**WMoTe4 (P-6m2): locating a target minimum direct gap as a function of biaxial strain in the (0001) plane**

This search addresses the biaxial strain in the (0001) plane at which WMoTe4 (P-6m2) attains a minimum direct gap of 1.12 eV (tolerance 0.01 eV), using GPAW 26.7.0 at the r2SCAN level. The geometries used here were obtained from an earlier relaxation with rev-vdW-DF2. The search was confined to the discrete settings -3, -1.5, 0, +1.5 and +3 %.

The first run, at 0 %, gives 0.96 eV. Being too low, this value is followed by a second run at -1.5 %, which is needed to determine the direction of change and gives 1.09 eV.

Proceeding further in the same direction, a calculation at -3 % is performed and gives 1.14 eV. No setting meets the tolerance. The neighbouring settings -3 % and -1.5 % give results either side of the target of 1.12 eV, but neither lies close enough. The nearer is -3 %, with 1.14 eV, and a straight line between the two results reaches 1.12 eV at about -2.4 %.